The task is to find which of 13 crystals that contain zinc has a minimum direct gap of 2.202 eV, within 0.100 eV. For this, the minimum direct gap of one candidate after another is calculated with WC, using FLEUR. A different method, r2SCAN, had been used to relax the crystal structures before these calculations were made.

The table below gives the known mean atomic mass of all candidates.

| candidate | structure | mean atomic mass (u) |
|---|---|---|
| V2Zn2O7 | C2/m | 31 |
| MgSc4ZnO8 | F-43m | 28 |
| ZnCd4HgTe6 | Pm | 123 |
| ZnAl2O4 | spinel | 26 |
| ZnGeP2 | I-42d | 50 |
| ScZnGaO4 | R3m | 35 |
| Zn2TeS | R3m | 73 |
| MgZnSe2 | P-4m2 | 62 |
| MgZn3O4 | P-4m2 | 36 |
| LiZnAs | half-Heusler | 49 |
| ZnTe | wurtzite | 96 |
| Mg5ZnO6 | P4/mmm | 24 |
| Li2ZnSnS4 | Pc | 41 |

From earlier results it is known that, for crystals that contain zinc, the minimum direct gap is mostly smaller when the mean atomic mass is higher. This rule, which is limited to crystals that contain zinc, is followed here.

1. First, Mg5ZnO6 is calculated, and a value of 3.737 eV is found.
2. The value is too high. The next candidate is therefore ZnGeP2, whose mean atomic mass of 50 u is higher, and 1.269 eV is found for it.
3. By a linear estimate through the last two points, a mean atomic mass of about 40 u would be needed. Of the candidates not yet calculated, Li2ZnSnS4 comes nearest, at 41 u, and its result is 2.182 eV.

With this crystal the target is reached, so no further candidates need to be calculated.